### A search over crystals of space group F-43m that contain silver for a given minimum optical phonon frequency

Which of these 11 crystals of space group F-43m that contain silver has a minimum optical phonon frequency of 131.67 cm⁻¹, within 4.00 cm⁻¹? To find out, I calculate the minimum optical phonon frequency for one candidate at a time with PET-OMat-S in UPET 0.3.1.

From earlier calculations, the mean nearest-neighbour distance of each candidate is already known. Here they are:

| candidate | mean nearest-neighbour distance (Å) |
|---|---|
| CrFeCoAg | 2.63 |
| MgZrTlAg | 3.02 |
| InCu2Ag | 2.75 |
| CdAg2Pb | 3.07 |
| CoCuAgMo | 2.62 |
| NiCu2Ag | 2.57 |
| GaCu2Ag | 2.64 |
| MgTiTlAg | 2.94 |
| AlCu2Ag | 2.63 |
| Cu2AgSb | 2.80 |
| Li2CdAg | 2.86 |

What helps here is that, for crystals of space group F-43m that contain silver, earlier results show a larger mean nearest-neighbour distance mostly going with a lower minimum optical phonon frequency. I picked candidates on that basis. First came NiCu2Ag. Its minimum optical phonon frequency came out at 152.91 cm⁻¹. Too high, so the search moved to a larger mean nearest-neighbour distance. The next candidate, GaCu2Ag with 2.64 Å, gave 119.97 cm⁻¹. The linear estimate from the last two results is a mean nearest-neighbour distance of about 2.62 Å. The remaining candidate nearest to that is CoCuAgMo, at 2.62 Å, and it gave 160.55 cm⁻¹. Since the result is above the target, I moved to a larger mean nearest-neighbour distance and took CrFeCoAg (2.63 Å), which gave 131.42 cm⁻¹. That matches the target of 131.67 cm⁻¹ within the tolerance, so this is the crystal I was looking for. It took four runs to find it.